## Biaxial strain in the (001) plane as a route to a target maximum zone-centre phonon frequency without LO shift in SiGe (I-4m2)

The question is at which biaxial strain in the (001) plane the maximum zone-centre phonon frequency without LO shift of SiGe (I-4m2) reaches 519.95 cm⁻¹, within 0.90 cm⁻¹. Calculations with Tersoff in LAMMPS answer it. Calculations are available only at -2.4, -1.6, -0.8 and 0 %, so the answer must be chosen from these settings.

Starting at -0.8 % gives 513.69 cm⁻¹. The result lies below the target, but one run cannot tell which way the setting should move. A run at -1.6 % gives 519.67 cm⁻¹. With this result inside the tolerance, the search stops.